At which pressure does Ge2Sn2TeSe3 (P4/mmm) reach a mean nearest-neighbour distance of 2.9186 Å, to within 0.0020 Å? This is settled by WC calculations run in GPAW 26.7.0. Only 0, 0.5, 1 and 2 GPa are available as settings for the runs.

The search starts at 0.5 GPa, which gives 2.9149 Å.

Current result is too low, and pressure usually brings the atoms closer together. That points to 0 GPa, which comes out at 2.9230 Å. Outcome: nothing within tolerance. Results for the neighbouring settings 0 GPa and 0.5 GPa lie on either side of 2.9186 Å. 0.5 GPa comes closest with 2.9149 Å, and a straight line between the two reaches the target at about 0.27 GPa.